A target electron affinity among films that contain selenium

The workflow calculates the electron affinity of 13 films that contain selenium, one at a time. It stops when a result lies within 0.1 eV of 4.2 eV. The calculations use HSE06@PBE in GPAW. Structure relaxation was done in a separate step with PBE.

Earlier calculations give the band gap for every candidate. They are listed below.

```
candidate          crystal structure                     film  band gap (eV)
ZnBeSe2(110)                   I-42d                    9.7 Å          3.363
CdPbTeSe(11-20)                  R3m                    4.4 Å          2.694
Ga2SeS2(100)                    Imm2                    3.7 Å          3.456
MgZnSe2(11-20)                   R3m                    6.2 Å          3.152
AlGaSe3(010)                      Cc                   10.3 Å          2.578
TlAgSe(010)                     Pnma                    7.0 Å          1.729
In2Se3(100)                     Imm2                    8.3 Å          2.380
ZnCdSe2(11-20)                   R3m                    6.3 Å          2.454
Mg6Te2SeS3(10-10)               P31m                   12.8 Å          3.333
MgHg2SeS2(11-20)                P3m1                    6.4 Å          2.137
Na2Se(110)              antifluorite                   19.4 Å          2.755
Zn4SeS3(10-10)                     –  13 Å, Se at the surface          2.722
NaLiSe(110)                        –  10 Å, Li at the surface          3.117
```

In earlier results for films that contain selenium, the band gap and the electron affinity mostly move in opposite directions. Candidates with a larger band gap are therefore expected to have a smaller electron affinity. This guides the choice.

The search starts with Zn4SeS3(10-10). The result is 3.5 eV.

Since the value is too low, the next crystal needs a smaller band gap. MgHg2SeS2(11-20) has a band gap of 2.137 eV. Its calculated value is 4.2 eV.

This crystal is the one that was looked for. The search ends here.